### Matching a set Debye temperature within a group of crystals that contain strontium

Calculations with PET-OMAD-S in UPET search 11 crystals that contain strontium for a Debye temperature of 418.55 K, within 20.00 K. One candidate is calculated at a time. The mean atomic mass of each candidate is already known. It is listed below.

| candidate | mean atomic mass (u) |
|---|---|
| SrCaO2 (P4/mmm) | 39.92 |
| Sr3CaPb12 (Im-3m) | 174.33 |
| Sr6BiAsN2 (Fm-3m) | 83.76 |
| SrBi3 (Cu3Au type) | 178.64 |
| Ba3Sr (Fm-3m) | 124.90 |
| SrZnCuGe2 (I-4m2) | 72.36 |
| SrTiB4C4 (P4/m) | 22.68 |
| Sr6BiPN2 (Fm-3m) | 79.37 |
| Sr6HfO8 (Fm-3m) | 55.48 |
| Sr4SeO3 (Pm-3m) | 59.68 |
| Sr6BiSbN2 (Fm-3m) | 88.45 |

For crystals that contain strontium, earlier results link a higher mean atomic mass with a lower Debye temperature in most cases. The choice of the next candidate followed this rule. The first candidate is Sr3CaPb12. Its Debye temperature is 136.54 K. This lies below the target. A lower mean atomic mass is needed. Sr6BiSbN2 has 88.45 u and gives 310.04 K. A linear estimate from the last two results gives a mean atomic mass of about 34.74 u. The closest remaining crystal is SrCaO2, at 39.92 u. Its result is 512.04 K. The last two results define a straight line. It reaches the target near a mean atomic mass of 62.38 u. Sr4SeO3, with 59.68 u, is closest. It yields 367.10 K. By a linear estimate, the target lies at a mean atomic mass of about 52.67 u. The nearest candidate left is Sr6HfO8 (55.48 u). It gives 427.14 K. The crystal meets the condition. The search took five runs.